### Biaxial strain in the (001) plane as a control parameter for the volume per atom of TiNiGe2 (Pmn2_1)

At which biaxial strain in the (001) plane does the volume per atom of TiNiGe2 (Pmn2_1) come to 14.57 Å³, within 0.02 Å³? This is determined from r2SCAN calculations carried out in VASP 6.6.1. Calculations can be carried out only at -2.25, -1.5, -0.75 and 0 %.

At -1.5 %, the first calculation yields 14.44 Å³. The current value is too low. It is known that stretching a crystal usually gives it more volume. The search therefore moves to -0.75 %, which yields 14.58 Å³. The target, 14.57 Å³, is thus reached within the tolerance after two runs. If the runs are interpolated, exactly 14.57 Å³ is reached at roughly -0.804 %.